Which of the crystals that contain cobalt meets a target volume per atom?

Using VASP 6.6.1 at the PBE level, we calculate the volume per atom of 10 crystals that contain cobalt one at a time until a value of 13.7 Å³, within 0.4 Å³, is found. Each candidate is listed below together with its mean atomic mass, which is known beforehand.

| candidate | structure | mean atomic mass (u) |
|---|---|---|
| LaCo4Si12 | Im-3 | 41.86 |
| ZrHfCo4Si3Ge | Amm2 | 66.23 |
| Y2In8Co | P4/mmm | 105.03 |
| Hf2GaCo2 | P4/mbm | 108.91 |
| Nd2Co3Sb4 | Ibam | 105.81 |
| MnFeCo2 | P4/mmm | 57.16 |
| Al4CoNi2Pt | P4mm | 59.92 |
| Co2PdPt | Pmmm | 104.84 |
| CoNi2Pt | R-3m | 92.85 |
| LiMgCo12P8 | P-6m2 | 44.83 |

In the case of crystals that contain cobalt, earlier work shows that a higher mean atomic mass is largely associated with a larger volume per atom, and the search is steered accordingly.

Al4CoNi2Pt is calculated first and gives 12.7 Å³. As this falls short of the target, a crystal with a higher mean atomic mass is chosen next: ZrHfCo4Si3Ge, with 66.23 u, which gives 13.7 Å³. The target is reproduced within the tolerance, and this crystal is accordingly selected.